How the strain along [110] under uniaxial stress must be set to reach the wanted density in BaSr2Ti3O9 (P4/mmm)

Task: determine the strain along [110] under uniaxial stress for which the density of BaSr2Ti3O9 (P4/mmm) equals 5.461 g/cm³ to within 0.007 g/cm³, using PBEsol calculations in VASP. Restrict the search to -1.5, 0, +1.5 and +3 %, since these are the only settings at which runs can be carried out.

We start at 0 % and obtain 5.508 g/cm³. At present the value is too high. It is known that stretching a crystal usually lowers its density, so the search moves to +1.5 %. This gives 5.464 g/cm³. This falls within the tolerance, which ends the search.